For BaTiO3 (Amm2), the pressure is sought at which the minimum direct gap amounts to 3.261 eV, with a tolerance of 0.030 eV. Calculations with HSE06 in VASP 6.6.1 serve to find it. All calculations were performed on structures that had been relaxed with PBEsol beforehand. The settings open to calculation are restricted to 0, 2.5, 5 and 10 GPa.

The starting point is 0 GPa, for which 3.805 eV is found. A value that is too high was obtained in the first run, which used the end point of the range of settings. The remaining settings all lie on one side of it, and 2.5 GPa is taken next. It gives 3.634 eV. A straight line through the last two runs reaches the target at about 8.0 GPa. The nearest available setting is 10 GPa, which gives 3.276 eV. The target is thus met at 10 GPa, with 3.276 eV, after three runs.